Using r2SCAN in VASP 6.6.1, we searched for the strain along [010] under uniaxial stress at which the transverse strain of Ge6TeSe5 (C2/m) equalled 0.17 % within 0.03 %. Calculations were limited to the settings -1, -0.5, +0.5 and +1 %.

The search started with a run at +0.5 %, which gave −0.17 %.

At this stage the value was too low. It is known that a crystal that is stretched in one direction usually shrinks across it. The search therefore continued with −0.5 %, and the result was 0.16 %.

The result was close enough to 0.17 %, within the tolerance, and the search stopped here.